Finding a prescribed longitudinal speed of sound within crystals that contain bismuth

Among 12 crystals that contain bismuth, we seek one with a longitudinal speed of sound of 5.1 km/s (within 0.1 km/s). Candidates are calculated singly, with PET-OMAD-S in UPET, until one meets this.

The mean atomic mass of each candidate is known already. The values are these:

```
candidate,mean atomic mass (u)
YPdBi (half-Heusler),134.8
Ge2SnPbBi4Te10 (P1),143.5
Al8Bi2SbAs5 (I-42m),70.6
CdSnBiP (R3m),117.8
K2AuBi (Cmcm),121.0
Ba2YBiO6 (Fm-3m),66.9
BiPO4 (I4_1/a),50.7
Li9Bi2Sb (Immm),50.2
Hg2BiSbAs2 (Pc),147.0
CsBi2 (cubic Laves),183.6
GaBi (wurtzite),139.4
Bi4TeSeO4 (Cmmm),110.6
```

The choice is guided by earlier results for crystals that contain bismuth, in which those with a higher mean atomic mass mostly have a lower longitudinal speed of sound. The first candidate is Al8Bi2SbAs5, whose longitudinal speed of sound comes out as 4.6 km/s. The result is below the target. We therefore move to a lower mean atomic mass and take BiPO4 (50.7 u), which gives 5.2 km/s. This crystal meets the requirement, and the search is complete.